### Controlling the mean nearest-neighbour distance of CdTe (wurtzite) through the biaxial strain in the (0001) plane

We searched for the biaxial strain in the (0001) plane that brought the mean nearest-neighbour distance of CdTe (wurtzite) to 2.816 Å, within 0.001 Å, using WC calculations performed with SIESTA. The grid of settings comprised -0.8, 0, +0.8 and +1.6 % only.

A first calculation was made at +0.8 % and gave 2.826 Å.

The value obtained so far was too high. Since stretching a crystal usually moves its atoms apart, the next run used 0 %, which gave 2.816 Å.

The value was within the tolerance, and the search was complete after two runs.